## Finding the biaxial strain in the (100) plane that gives TaNb5P6 (Amm2) the wanted density

At which biaxial strain in the (100) plane does the density of TaNb5P6 (Amm2) reach 7.31 g/cm³, within 0.01 g/cm³? I answer this question with PET-MAD-S 1.6 calculations in UPET. I can only run the calculation at the following settings: -3, -2, -1 and 0 %.

At −3 % the calculation gives 7.51 g/cm³. My result is too high at this point. Since stretching a crystal usually lowers its density, the next setting should be −2 %. It gives 7.41 g/cm³. A linear estimate based on the last two runs gives about −1.0 %. Since −1 % is the nearest setting available, I run it and find 7.31 g/cm³. That is close enough to the target of 7.31 g/cm³, and I stop after three runs.